The defect formation energy of point defects in crystals that contain vanadium: picking a crystal that meets a target

Let us find, among 14 point defects in crystals that contain vanadium, one whose defect formation energy is 1.3 eV within 0.3 eV. We calculate the candidates one by one with r2SCAN in VASP. Here is the outward shift of the neighbours of each candidate, taken from earlier calculations.

```
candidate	crystal structure	defect	mean outward shift of neighbours (Å)
VB2	P6/mmm	B vacancy, cell of 23 atoms	-0.044
TiVO3	R3c	Ti vacancy, cell of 39 atoms	0.188
Nb2VCN2	I4/mmm	Nb-on-V antisite, cell of 30 atoms	0.043
V2H	I4_1/amd	H vacancy, cell of 23 atoms	-0.092
TiVC2	R-3m	V vacancy, cell of 27 atoms	0.065
TaVN2	P-6	V vacancy (site 3 of 3), cell of 35 atoms	0.094
Ta2NbVC4	Pmm2	V vacancy, cell of 31 atoms	0.052
V2AlC	P6_3/mmc	Al-on-V antisite, cell of 32 atoms	0.031
VSO5	P4/n	O vacancy (1-fold site), cell of 27 atoms	0.621
V3S4	P6_3/m	S vacancy (6-fold site), cell of 27 atoms	0.043
VMo3N4	P-3m1	N vacancy (next to 6 Mo), cell of 31 atoms	-0.013
Ti3V2Si3	P6_3/mcm	V vacancy, cell of 31 atoms	-0.036
BiVO4	I4_1/a	Bi vacancy, cell of 23 atoms	0.234
VCu3Se4	P-43m	Cu vacancy, cell of 31 atoms	-0.070
```

Earlier results for point defects in crystals that contain vanadium show that those with a larger outward shift of the neighbours mostly have a higher defect formation energy. We use this to guide the choice.

The first candidate is the S vacancy in V3S4. Its defect formation energy comes out as 2.8 eV. That's above the target. Next is the Cu vacancy in VCu3Se4, whose outward shift of the neighbours is smaller at -0.070 Å, and it gives 1.1 eV. This crystal meets the target, and we have found it after two runs.